## Worked example: searching crystals of four elements for a target minimum direct gap

Our goal is a crystal with a minimum direct gap of 2.708 eV, allowing 0.100 eV either way. There are 14 crystals of four elements to choose from, and each calculation, done with r2SCAN in the unnamed plane-wave code, covers one of them. Each candidate's mean atomic mass is known in advance and listed here.

```json
[
  {"candidate": "Zn2SiSnP4 (I-4)", "mean atomic mass (u)": 50},
  {"candidate": "K2InBO4 (F-43m)", "mean atomic mass (u)": 33},
  {"candidate": "AlCuSeS (R3m)", "mean atomic mass (u)": 50},
  {"candidate": "ZrHfTi2S8 (Pmm2)", "mean atomic mass (u)": 52},
  {"candidate": "BaAgSeF (P4/nmm)", "mean atomic mass (u)": 86},
  {"candidate": "Al3CuAs2Se2 (P-4m2)", "mean atomic mass (u)": 57},
  {"candidate": "SrCaTi2O6 (Amm2)", "mean atomic mass (u)": 32},
  {"candidate": "Zn5PbTe5S (P3m1)", "mean atomic mass (u)": 100},
  {"candidate": "Ga3CuAs2Se2 (P-4m2)", "mean atomic mass (u)": 73},
  {"candidate": "ZrHf2SnO8 (Pmm2)", "mean atomic mass (u)": 58},
  {"candidate": "Ti3SnPb2O9 (P-3m1)", "mean atomic mass (u)": 55},
  {"candidate": "TiCu2HgTe4 (I-42m)", "mean atomic mass (u)": 111},
  {"candidate": "AlGaInN3 (P3m1)", "mean atomic mass (u)": 42},
  {"candidate": "MgCdHg3Se5 (Imm2)", "mean atomic mass (u)": 113}
]
```

Earlier results for crystals of four elements show that those with a higher mean atomic mass mostly have a smaller minimum direct gap. We use this to guide the choice. As a first try we take Zn2SiSnP4. The calculated minimum direct gap is 1.769 eV. Being below the target, the result points to a lower mean atomic mass. For SrCaTi2O6 (mean atomic mass 32 u), the calculation gave 2.835 eV. From the last two results, a straight line points to a mean atomic mass of about 34 u. Among those left, K2InBO4 is closest with 33 u. The calculation gives 2.691 eV. That matches the target of 2.708 eV, so the search ends with this crystal.